We want to find the share of Ru replaced by Os at which the longitudinal speed of sound of RuP2 (Pnnm) reaches 8.0 km/s, within 0.1 km/s. We answer this with calculations using PBEsol in the unnamed code. The runs are limited to 0, 25, 50, 75 and 100 %.

At 100 %, the first run gives 6.8 km/s.

The search started at one end of the range, and the result was too low. That leaves only the settings on one side. I chose 50 % for the next run. The result was 7.3 km/s.

We moved in the right direction but did not reach the target. So we continue to 25 %. The result is 7.6 km/s.

The direction was right, but the step was too small. A run at 0 %, further along, gives 8.0 km/s.

This is within the tolerance, and the search is finished.